Here we search for the biaxial strain in the (0001) plane that gives VMoN2 (P-3m1) a mean nearest-neighbour distance of 2.1125 Å, within 0.0010 Å, using MACE-MPA-0 in MACE 0.3.16. Only the settings -2.4, -1.2, 0, +1.2 and +2.4 % are available for runs.

Start with 0 %: the result is 2.1170 Å.

The value is too high. Since stretching a crystal usually moves its atoms apart, the next setting to try is -1.2 %, which gives 2.1095 Å. Here the search ends without a match. The results for -1.2 % and 0 % bracket 2.1125 Å, but neither is close enough. The best available is -1.2 %, giving 2.1095 Å. Straight-line interpolation puts the target at about -0.7 %.